Among 12 crystals that contain niobium, a crystal with a basal-plane product of resistivity and mean free path of 13.2 ×10⁻¹⁶ Ω m² ± 0.8 ×10⁻¹⁶ Ω m² is sought. Candidates are calculated one after another using the unnamed code at the r2SCAN level. The table below lists the Fermi velocity of the candidates, as determined in earlier calculations.

```
candidate  structure  mean Fermi velocity (×10⁵ m/s)
NbAu2         I4/mmm                             3.9
NbGaRhRu        P4mm                             4.0
NbVCO           P3m1                             3.4
TaNb3         P4/mmm                             5.0
NbMoSi          P3m1                             6.0
Nb2SiC         P-6m2                             3.1
Nb2AsP         P-6m2                             3.4
TaNbCN           R3m                             8.2
Nb2GaC           R3m                             5.0
NbPtRu2       P4/mmm                             4.8
NbAl2Ru        I-4m2                             4.1
NbRuMo2       P4/mmm                             3.9
```

The choice of candidates is guided by earlier results for crystals that contain niobium, in which a higher Fermi velocity mostly goes with a smaller basal-plane product of resistivity and mean free path.

A first calculation for Nb2SiC gave a basal-plane product of resistivity and mean free path of 17.3 ×10⁻¹⁶ Ω m². As the last result is too high, NbVCO, with a higher Fermi velocity (3.4 ×10⁵ m/s), was calculated next and gave 14.8 ×10⁻¹⁶ Ω m². Since the value was above the target, NbAu2 was tried next, with a higher Fermi velocity of 3.9 ×10⁵ m/s. The result was 13.2 ×10⁻¹⁶ Ω m². This is within the tolerance of the target, so this crystal is the one sought, and the search was ended after three runs.